A search over the biaxial strain in the (0001) plane for a desired mean nearest-neighbour distance in AlGaInP3 (P3m1)

The question considered here is which biaxial strain in the (0001) plane brings the mean nearest-neighbour distance of AlGaInP3 (P3m1) to 2.3858 Å, to within 0.0010 Å. It is answered by calculations in VASP with PBEsol. Runs were possible at -2, -1, 0, +1 and +2 % only, and the discussion below is confined to these settings.

The first calculation, at +2 %, gives 2.3982 Å.

At 0 %, the calculation gives 2.3864 Å. This setting was selected because the preceding value was too high and because stretching a crystal usually moves its atoms apart. As this value is within the tolerance of the target, the search is concluded, having required two runs in total.